Question: which of 9 crystals of space group Cmc2_1 has a density of 3.334 g/cm³, within 0.200 g/cm³? Method: PBEsol in VASP, one candidate per run. Each candidate is listed below with its mean atomic mass, which is already known.

| candidate | mean atomic mass (u) |
|---|---|
| Al3As2N | 40.8 |
| Ba2CdAs2 | 107.4 |
| K2S3 | 34.9 |
| GaCuO2 | 41.3 |
| Cd3Se2S | 87.9 |
| Cu2SiS3 | 41.9 |
| Ba2PbBi2 | 180.0 |
| MgCu2O3 | 33.2 |
| Pd2As | 95.9 |

For crystals of space group Cmc2_1, the mean atomic mass and the density mostly rise together. Earlier results show this. The choice of the next candidate follows it. K2S3 is calculated first. It gives 2.214 g/cm³. The value falls short. Moving to a higher mean atomic mass, the next candidate is Cu2SiS3 (41.9 u). It gives 4.069 g/cm³. Above the target. The search turns to Al3As2N, whose mean atomic mass is 40.8 u, a lower value. Its result is 3.851 g/cm³. This search ends with no crystal found. It used three runs. The wanted mean atomic mass is expected between 34.9 u and 40.8 u, based on the results and the search rule. The candidates not yet computed all fall outside that range. The best result is 3.851 g/cm³, obtained for Al3As2N.